To find the strain along [001] under uniaxial stress at which Ba3In2O6 (I4/mmm) has a density of 6.35 g/cm³ (within 0.01 g/cm³), calculations were run with PBEsol using VASP 6.6.1. The data set contains runs for -2.4, -1.2, 0, +1.2 and +2.4 %, and for no other settings.

The first setting tried is 0 %, and the result is 6.43 g/cm³. The value so far is too high. Since stretching a crystal usually lowers its density, the next run uses +2.4 %, which gives 6.35 g/cm³. With 6.35 g/cm³ at +2.4 %, the target of 6.35 g/cm³ is reached after two runs.